The question in this section is which of 10 crystals of space group F-43m has a phonon-limited resistivity at 300 K of 13.24 μΩ cm, to within 2.00 μΩ cm. The phonon-limited resistivity at 300 K was calculated one candidate at a time with r2SCAN in the unnamed code.

The Fermi velocity of each candidate is already known from earlier calculations and is listed in the table below.

```
candidate  mean Fermi velocity (×10⁵ m/s)
AlAgPtRu                            3.786
TiAlCuIr                            2.977
TaW2Mo                              7.593
TaNbW2                              6.900
TaVRuW                              3.202
TiVIrMo                             3.532
TiIrWMo                             3.763
AlCu2Ru                             5.357
TiAlCuRh                            3.079
AlCuWMo                             5.606
```

Previous results indicate that, for crystals of space group F-43m, those with a higher Fermi velocity tend to have a lower phonon-limited resistivity at 300 K. I used this to select the candidates.

The calculation for TiAlCuRh, the first candidate, gives 47.46 μΩ cm.

Since the result is too high, I moved to AlCuWMo, whose Fermi velocity is higher at 5.606 ×10⁵ m/s, and this gives 14.00 μΩ cm.

This is within the tolerance, so this crystal is the one that was being looked for.